### Finding the biaxial strain in the (001) plane that gives ZrN (rock salt) the wanted volume per atom

For ZrN (rock salt), we search for the biaxial strain in the (001) plane that gives a volume per atom of 11.70 Å³, with a tolerance of 0.02 Å³. The calculations use PBE in VASP 6.6.1. The available settings are -2.25, -1.5, -0.75 and 0 %. Nothing in between can be computed.

At 0 %, our first calculation gives 12.13 Å³. It helps to remember that stretching a crystal usually gives it more volume. Our value is too high, so -0.75 % is the next setting on the right side, and it gives 11.99 Å³. From the last two runs, a linear estimate puts the target at roughly -2.30 %. We run at -2.25 %, as close as we can get, and obtain 11.70 Å³. This is within the tolerance of the target, so the search stops here.

All runs from this page are collected below, in the order in which they were done.

| strain (%) | volume per atom (Å³) |
|---|---|
| 0 | 12.13 |
| -0.75 | 11.99 |
| -2.25 | 11.70 |